This search targets a density of 4.015 g/cm³, within 0.020 g/cm³, for Si5Ge7 (P3m1), varying the biaxial strain in the (10-10) plane. All runs use PET-OMAD-S in UPET. Runs can be performed at -3, -1.5, 0, +1.5 and +3 %, and at no other setting.

A first calculation at 0 % gives 4.181 g/cm³. It is known that stretching a crystal usually lowers its density. As the value was too high, the search moved to +3 %, and the result was 4.006 g/cm³. The deviation from the target is within the tolerance. The search therefore ends.